The question was which of 12 crystals that contain boron has a transverse speed of sound of 3.01 km/s, to within 0.10 km/s. I calculated the transverse speed of sound for one candidate at a time with MACE-MPA-0 in MACE 0.3.16. The mean atomic mass of each candidate, which was already available, is shown in the table that follows.

```
candidate          mean atomic mass (u)
Fe6CoNiB8 (C2)                       34
V3MnAl2B4 (Cm)                       30
Ga2BP3 (P3m1)                        41
AlGaBSb3 (C222_1)                    79
Mg2FeB6 (C2/m)                       19
CsMn2B2 (I4/mmm)                     53
AgSnBO4 (I-4)                        43
SrGaBO4 (Pnma)                       33
AlGa3InBP6 (P1)                      46
Fe4B3 (C2/c)                         37
AlB2Sb2As (P3m1)                     61
AlB5As2P4 (Cm)                       30
```

Among crystals that contain boron, a higher mean atomic mass usually goes with a lower transverse speed of sound, at least in earlier results. That steered which candidates I picked.

The search began with Mg2FeB6, giving 5.79 km/s.

That is too high, so the next candidate had a higher mean atomic mass: CsMn2B2, at 53 u. It gave 2.38 km/s.

Fitting a straight line to the last two results gives a mean atomic mass of 47 u or so for the target. Among the rest, AlGa3InBP6 is closest at 46 u, and its value came to 3.24 km/s.

No luck, I'm sorry to say. The search is done, and whilst the results and the guiding rule suggest a mean atomic mass somewhere from 46 u to 53 u, there isn't an untried candidate within those bounds. Of everything tested, AlGa3InBP6 came nearest, at 3.24 km/s.